Screening crystals that contain nickel for a target density of states near the Fermi level

Of 10 crystals that contain nickel, the aim was to identify one with a density of states near the Fermi level of 0.508 states/eV per atom, to within 0.040 states/eV per atom. The density of states near the Fermi level was obtained with vdW-DF-cx in SIESTA, candidate by candidate. These calculations were based on structures that had earlier been relaxed with PBE.

The mean atomic mass of each candidate was already known and is listed in the following table.

| candidate | mean atomic mass (u) |
|---|---|
| FeNi (P2/m) | 57 |
| Co2NiSi6 (Immm) | 38 |
| NiRu2 (CdI2 type) | 87 |
| FeNi (WC type) | 57 |
| NiPd (Pmmn) | 83 |
| CrNiC2O6 (R-3) | 23 |
| Co3NiB2 (Fmm2) | 43 |
| FeNi3 (Cu3Au type) | 58 |
| FeNiC2O6 (R-3) | 23 |
| Ni2SiGe (Pmm2) | 55 |

Previous results for crystals that contain nickel indicated that the mean atomic mass and the density of states near the Fermi level mostly rose together, with a higher mean atomic mass usually meaning a higher density of states near the Fermi level. This informed the selection.

For the first candidate, NiPd, the calculation gave a density of states near the Fermi level of 1.677 states/eV per atom. This was too high, so a crystal with a lower mean atomic mass was tried next: CrNiC2O6, with a mean atomic mass of 23 u. It gave 0.494 states/eV per atom. This crystal therefore matched the target of 0.508 states/eV per atom, and the search was complete after two runs.